### Determining the share of Al replaced by Ga that yields a target maximum zone-centre vibration frequency in AlN (wurtzite)

Calculations with PBEsol in VASP 6.6.1 are used to find the share of Al replaced by Ga at which the maximum zone-centre vibration frequency of AlN (wurtzite) matches 710.39 cm⁻¹, with a tolerance of 2.00 cm⁻¹. Runs were possible at 0, 25, 50, 75 and 100 % only, and the discussion below is confined to these settings.

The search begins at 0 %, where the result is 719.04 cm⁻¹.

An extreme setting was chosen for the first run, and the result exceeds the target. Consequently the search is confined to one side of the range. The next run, at 25 %, returns 710.98 cm⁻¹. The result agrees with the target of 710.39 cm⁻¹ to within the tolerance, so no further runs are required.